Calculations with Quantum ESPRESSO, using PBE, are employed to determine the thickness of a film with (10-10) faces at which the work function of CuAuSb2 (P-3m1) equals 4.348 eV to within 0.003 eV. Calculations are, however, available only at 3.8, 7.5, 11.3 and 15.1 Å, so the answer must be drawn from these settings alone.

A first calculation at 11.3 Å produces 4.338 eV. This is too low, and a single run does not show in which direction to proceed, so a second run is made at 7.5 Å. It gives 4.243 eV.

The change moved the value away from the target, and 15.1 Å, on the opposite side, is tried next. This yields 4.346 eV. The result lies within the tolerance, so no further runs are needed.